Calculations with r2SCAN+D3(BJ)-ATM in the unnamed code are carried out at several values of the biaxial strain in the (010) plane until the density of HfTiO4 (C2/m) lies within 0.01 g/cm³ of 6.17 g/cm³. The settings open to calculation are restricted to 0, +1, +2 and +3 %.

At 0 %, the starting point, the result is 6.32 g/cm³. The value so far is too high. Since stretching a crystal usually lowers its density, the next setting is +2 %, which gives 6.17 g/cm³. That result lies within the tolerance, and the search is complete.